We want the density of NiPdGe2 (Pmn2_1) to equal 8.429 g/cm³, within 0.010 g/cm³. The setting we vary is the biaxial strain in the (001) plane. Each run is a SevenNet-0 calculation in SevenNet. Only the following settings can be chosen for a run: 0, +1.2, +2.4 and +3.6 %.

The first run is at 0 %. It gives 8.556 g/cm³.

The current value is too high. Here the physics helps, since stretching a crystal usually lowers its density. The next setting is therefore +1.2 %. It gives 8.511 g/cm³.

A straight line through the two latest points crosses the target at roughly +3.4 %. So we go to +3.6 %, the nearest setting. This gives 8.406 g/cm³.

One result is above the target and one is below. They come from +1.2 % and +3.6 %. So we run at +2.4 %, between them, and obtain 8.461 g/cm³.

Between +2.4 % and +3.6 % there are no more settings to try. The target of 8.429 g/cm³ sits between their two results. Both results fall outside the tolerance. We report +3.6 % as the closest, with 8.406 g/cm³. A straight line through both results meets the target near +3.1 %.

For reference, the following table collects all the runs in the order we made them.

```
strain (%)  density (g/cm³)
0                     8.556
1.2                   8.511
3.6                   8.406
2.4                   8.461
```